For SiBPN4 (R3), the biaxial strain in the (10-10) plane is sought at which the electronic permittivity equals 3.574 within a tolerance of 0.005. The calculations use r2SCAN+D4 in the unnamed code. At settings other than 0, +1.5, +3 and +4.5 %, no runs could be done.

A first run is made at 0 %. It gives 3.551. Since the search began at an end of the range and the result there is too low, only one side of the range is left to examine. The calculation at +3 % gives 3.602. A straight line through the last two runs reaches the target at about +1.4 %. The nearest available setting is +1.5 %, which gives 3.571. The deviation from the target is now within the tolerance, and the search is concluded.